Screening crystals that contain gallium by their formation energy

Which of 12 crystals that contain gallium has a formation energy of -2.5462 eV/atom, within 0.0700 eV/atom? To find out, the formation energy is calculated for one candidate at a time with HSE06 in VASP 6.6.1. The mean nearest-neighbour distance of every candidate is already known from earlier calculations, as the following table shows.

\begin{tabular}{lr}
\hline
candidate & mean nearest-neighbour distance (Å) \\
\hline
Sc2AlGa4InAs8 (Pm) & 2.492 \\
AlGaCu2Te4 (Pc) & 2.606 \\
AlGa3In6P10 (C2) & 2.464 \\
AlGa3O6 (R3) & 1.902 \\
AlGaO3 (R3c) & 1.878 \\
AlGaRu (Fdd2) & 2.555 \\
LaGaAu2O4 (C2/m) & 2.024 \\
Ga8Sb7P (P3m1) & 2.563 \\
Ga3CuAsPTe2 (I2\_12\_12\_1) & 2.470 \\
Ga3InAs4 (P-43m) & 2.492 \\
LiMg2GaS4 (I-42m) & 2.347 \\
KGaS2 (I-42d) & 2.498 \\
\hline
\end{tabular}

Earlier results for crystals that contain gallium show that those with a larger mean nearest-neighbour distance mostly have a higher formation energy as well. This trend guides the choice of which candidate to try next. The first candidate is KGaS2, and its formation energy comes out as -1.1078 eV/atom. Because the last value is too high, the next candidate should have a smaller mean nearest-neighbour distance. LaGaAu2O4, at 2.024 Å, is chosen and yields -1.6280 eV/atom. Since the value lies above the target, we turn to a crystal with a smaller mean nearest-neighbour distance, namely AlGaO3 with 1.878 Å, and obtain -2.5734 eV/atom. Because this result meets the target of -2.5462 eV/atom within the tolerance, this crystal is the one the search was after.